Looking through crystals that contain barium for a given formation energy

I used r2SCAN in VASP 6.6.1 to find which of 8 crystals that contain barium reaches a formation energy of -1.555 eV/atom. The tolerance was 0.100 eV/atom, and each run covered one candidate.

Each candidate's mean nearest-neighbour distance is known from earlier calculations, as follows:

| candidate | structure | mean nearest-neighbour distance (Å) |
|---|---|---|
| Ba2TiPbO6 | Fm-3m | 2.1830 |
| Ba2LaRuO6 | C2/m | 2.1603 |
| Ba3HfSnO7 | I4mm | 2.2384 |
| BaTiO3 | R3m | 2.0656 |
| Ba2HfO4 | I4/mmm | 2.2592 |
| Ba2GeTeSe2S | Pm | 2.6157 |
| BaLi2 | P6/mmm | 3.3778 |
| BaGe2Pb | C2/m | 2.9931 |

Among crystals that contain barium, a larger mean nearest-neighbour distance mostly goes with a higher formation energy. That is what earlier results show. It guided my choice here.

The first candidate is BaLi2. Its formation energy comes out as 0.050 eV/atom.

The result is above the target. I moved to a crystal with a smaller mean nearest-neighbour distance, BaGe2Pb with 2.9931 Å. It comes out at -0.298 eV/atom.

Too high, so I picked Ba2GeTeSe2S, whose mean nearest-neighbour distance is smaller at 2.6157 Å. Its result is -1.528 eV/atom.

That settles it, after three runs in total.